The aim was to identify, among 10 crystals of four elements, a crystal whose minimum direct gap is 3.692 eV to within 0.100 eV, with each candidate calculated in turn by HSEsol in VASP. Structural relaxation preceded these calculations and was done with PBE.

Each candidate's mean atomic mass, known in advance, is listed below.

```
candidate           mean atomic mass (u)
Sr2HfTiO6 (Amm2)                      50
MgH4Cl2O2 (C2/m)                      15
Ba3Ti2SnO9 (Amm2)                     51
Cs2InAgBr6 (Fm-3m)                    97
Al2GaInN4 (P-42m)                     37
Sn2Pb3Se3S2 (R-3m)                   116
Li2BiSbO6 (P4/m)                      44
RbKLa2Se4 (C2/m)                      90
Ba2HfTiO6 (Fm-3m)                     60
HfTiPb2O6 (Pmm2)                      74
```

Among crystals of four elements, a higher mean atomic mass has mostly gone with a smaller minimum direct gap in earlier results, and the choice of candidates is guided by this.

The first candidate is Ba3Ti2SnO9, with a calculated minimum direct gap of 3.833 eV. As the result is too high, HfTiPb2O6 was taken next because of its higher mean atomic mass, 74 u, and it gives 3.681 eV. This matches the target of 3.692 eV within the tolerance, so this crystal is the one in question.